For Pb6Te2SeS3 (C2/m), a volume per atom of 30.11 Å³ is targeted, with a tolerance of 0.02 Å³. The strain along [100] under uniaxial stress is varied, and each setting is calculated with PBE in the unnamed code. The calculations are available only at the following settings: -1.6, -0.8, 0, +0.8 and +1.6 %.

The initial setting is 0 %. It gives 30.21 Å³. The value obtained so far was too high. It is known that stretching a crystal usually gives it more volume. The next run therefore used -1.6 %, on the side this points to. It gave 30.04 Å³. A linear estimate from the last two results points to about -0.94 %. The run at -0.8 %, the closest available setting, gives 30.12 Å³. With this result, the target of 30.11 Å³ is met within the tolerance. The search is complete.